For Si2N2O (Cmc2_1), the strain along [010] under uniaxial stress is varied until the volume per atom reaches 12.16 Å³, within 0.01 Å³. Each value comes from PBEsol in VASP 6.6.1. Runs are only possible at the settings 0, +1, +2 and +3 %.

The first run, at 0 %, gives 12.00 Å³. The current result is too low, and stretching a crystal usually gives it more volume. The search therefore moves to +1 % and obtains 12.08 Å³.

From a linear estimate the target lies at about +2.0 %. Running at the nearest setting, +2 %, yields 12.16 Å³. The result lies within the tolerance, and the search ends after three runs.